Tuning the transverse strain of MgSc (CsCl type) through the strain along [110] under uniaxial stress

At what strain along [110] under uniaxial stress does the transverse strain of MgSc (CsCl type) come to 0.22 %, within a tolerance of 0.04 %? This is settled by calculations at the r2SCAN level in VASP. Calculations are, however, available only at -1.6, -0.8, +0.8 and +1.6 %, so the answer must be drawn from these settings alone.

The first run, at +0.8 %, gives −0.20 %. It is known that a crystal that is stretched in one direction usually shrinks across it. As the result obtained so far is too low, the search moves accordingly to −0.8 %, where the value is 0.22 %. This agrees with the target of 0.22 % to within the tolerance, and the search ends after two runs.